## A target effective electron mass among crystals that contain tellurium

The aim is to find, among 8 crystals that contain tellurium, one with an effective electron mass of 0.07 mₑ, to within 0.01 mₑ. The effective electron mass is calculated with revTPSS in VASP 6.6.1, one candidate at a time. Earlier calculations give the following minimum direct gap for each candidate.

```
candidate  structure  minimum direct gap (eV)
Zn3TeSeS        Imm2                      1.3
Mg4TeSe3         R3m                      1.8
MgPbTeSe        P3m1                      1.5
WTeO6           P4mm                      1.4
SrCaTeS          R3m                      2.3
ZnCdTe2        P-4m2                      1.1
Mg4Te3Se       P-43m                      2.4
Cd4Te3Se       P-43m                      0.8
```

Earlier results for crystals that contain tellurium show that those with a larger minimum direct gap mostly have a larger effective electron mass, which guides the choice.

Candidate one is Zn3TeSeS: 0.13 mₑ. The last result is too high, so a crystal with a smaller minimum direct gap comes next: ZnCdTe2, at 1.1 eV. It gives 0.09 mₑ. As the value is above the target, Cd4Te3Se is chosen next for its smaller minimum direct gap of 0.8 eV. It yields 0.07 mₑ. The result is close enough to the target, and the search among crystals stops here.